### Which of the crystals of three elements has the wanted effective hole mass

The question is which of 11 crystals of three elements has an effective hole mass of 1.526 mₑ, within 0.050 mₑ. The effective hole mass is calculated with r2SCAN in VASP, one candidate at a time. Structure relaxation was done earlier, with PBE. Below is the minimum direct gap of each candidate, taken from earlier calculations.

| candidate | structure | minimum direct gap (eV) |
|---|---|---|
| Mg5SeS4 | R3m | 3.3 |
| TiGe3O8 | Immm | 2.1 |
| Si6SnC7 | R3m | 2.7 |
| Ge2SiN4 | R3m | 2.4 |
| MgZn3O4 | P3m1 | 1.5 |
| Al3Sb2As | P3m1 | 0.7 |
| Al6GaAs7 | R3m | 1.6 |
| Ga4InN5 | R3m | 0.9 |
| HfGeO3 | Amm2 | 3.4 |
| MgTiO3 | R3m | 3.7 |
| BaSrO2 | P4/mmm | 2.7 |

Earlier results for crystals of three elements point to a rule that holds for most of them: a larger minimum direct gap goes with a larger effective hole mass. The candidates were picked on that basis.

1. The first candidate is Ge2SiN4, with an effective hole mass of 0.693 mₑ.
2. Too low. I moved to a larger minimum direct gap with MgTiO3 (3.7 eV), which gives 1.488 mₑ.

This crystal is the one being sought, so the search ends after two runs.